Screening crystals that contain tin for a target maximum zone-centre phonon frequency without LO shift

The aim is to find, among 9 crystals that contain tin, a crystal whose maximum zone-centre phonon frequency without LO shift is 808.7 cm⁻¹, to within 20.0 cm⁻¹. Candidates are calculated one after the other using LDA in the unnamed plane-wave code. From earlier calculations, the candidates have the following values of mean nearest-neighbour distance.

```
candidate	mean nearest-neighbour distance (Å)
Cs2SnI5Br (I4mm)	3.039
SnO2 (rutile)	2.044
Si11Sn (R3)	2.351
SnSiO4 (Cmmm)	1.822
TaSn2BiO6 (I4/m)	2.113
Zn2Sn (antifluorite)	2.701
SnO2 (P3_121)	1.942
NiAuSn8 (C222)	2.687
CuSnO2 (P4mm)	1.980
```

Among crystals that contain tin, a larger mean nearest-neighbour distance has mostly gone with a lower maximum zone-centre phonon frequency without LO shift in earlier results. That is a useful guide for picking the next candidate.

The first candidate is SnSiO4, and its maximum zone-centre phonon frequency without LO shift comes out as 848.0 cm⁻¹.

Too high. Moving to a larger mean nearest-neighbour distance, the next choice is CuSnO2 (1.980 Å), which yields 578.4 cm⁻¹.

A linear estimate based on the last two results gives a mean nearest-neighbour distance of about 1.845 Å. Since SnO2 (P3_121) is nearest among those left, at 1.942 Å, it is calculated next and gives 751.0 cm⁻¹.

Here the search comes to an end. Going by the rule that guided it and the results in hand, the crystal being sought would have a mean nearest-neighbour distance between 1.822 Å and 1.942 Å. None of the candidates still untried falls there. For reference, the closest result was 848.0 cm⁻¹, obtained for SnSiO4.